In this example we search for a value of the pressure. At that value, the Young's modulus of GaAs (zinc blende) should be 120 GPa, give or take 1 GPa. We use PBEsol in VASP for every run. Only the following settings can be chosen for a run: 0, 2, 4 and 8 GPa.

The first run is at 0 GPa. It gives 108 GPa. A result that is too low at the outermost setting leaves only one direction open. The subsequent run therefore used 2 GPa, for which the value was 112 GPa.

The last step went the right way. It did not go far enough. So we continue to 4 GPa, which gives 115 GPa. A straight line through the two latest points crosses the target at roughly 7.3 GPa. So we go to 8 GPa, the nearest setting. This gives 120 GPa. We have hit the target within the tolerance. The search is over.

Here are all the runs from this text, one per row, in the order they were made.

```
pressure (GPa),Young's modulus (GPa)
0,108
2,112
4,115
8,120
```